At which biaxial strain in the (0001) plane does the minimum direct gap of Cd7Se2S5 (R3m) come to 0.52 eV, within 0.01 eV? Calculations with PBE, run in VASP 6.6.1, are used to settle this. Runs are possible only at the following settings: -4.5, -3, -1.5 and 0 %.

At 0 %, the starting point, the result is 0.57 eV. With the starting setting at the edge of what is available and its result above the target, the search can only proceed in one direction. It moves to -3 %, where the calculation returns 0.46 eV. A linear estimate based on the last two runs gives about -1.4 %, and the run at the nearest available setting, -1.5 %, results in 0.53 eV. The result is within the tolerance, so the workflow accepts it and stops the search.